This part of the data set asks which of 10 crystals of space group C2 that contain oxygen has a band gap of 1.78 eV, within 0.10 eV. The band gap is calculated for one candidate at a time with PBEsol in VASP 6.6.1.

The following table collects the mean nearest-neighbour distance of the candidates, as found in earlier calculations.

| candidate | mean nearest-neighbour distance (Å) |
|---|---|
| Si6GeSnO16 | 1.64 |
| ZnSi2SnO7 | 1.70 |
| HfSi2O6 | 1.66 |
| TiSi3O8 | 1.64 |
| La2TaNbO8 | 1.98 |
| Zr2HfTiS6O2 | 2.20 |
| Tl3Cu5O4 | 2.00 |
| Mg2ZnCdO4 | 2.11 |
| Si3SeO8 | 1.64 |
| Ca2SiGeSn2O10 | 1.84 |

Within crystals of space group C2 that contain oxygen, previous results show an opposite trend between the two properties: as the mean nearest-neighbour distance increases, the band gap mostly decreases. The next candidate is chosen with this in mind. The first candidate is La2TaNbO8, and its band gap comes out as 3.67 eV. To bring the result down, the search picks a crystal with a larger mean nearest-neighbour distance: Zr2HfTiS6O2 (2.20 Å). It gives 0.65 eV. Drawing a straight line through the last two points gives a mean nearest-neighbour distance of roughly 2.12 Å for the target, and the nearest remaining candidate, Mg2ZnCdO4 (2.11 Å), yields 1.83 eV. With this result the search is complete. It took three runs in total.